Finding the strain along [1-100] under uniaxial stress at which Sr2InCdHg4 (R-3m) has the required volume per atom

This section looks for the strain along [1-100] under uniaxial stress at which the volume per atom of Sr2InCdHg4 (R-3m) is 24.845 Å³, within 0.008 Å³. All runs use vdW-DF-cx in SIESTA 5.4.2. The accessible settings are limited to -0.8, 0, +0.8 and +1.6 %, and no intermediate values can be run.

The first run, at +1.6 %, gives 24.884 Å³. So far the result is too high, and stretching a crystal usually gives it more volume. This points to +0.8 % as the next setting, which yields 24.843 Å³. Here the result falls within the tolerance, which concludes the search.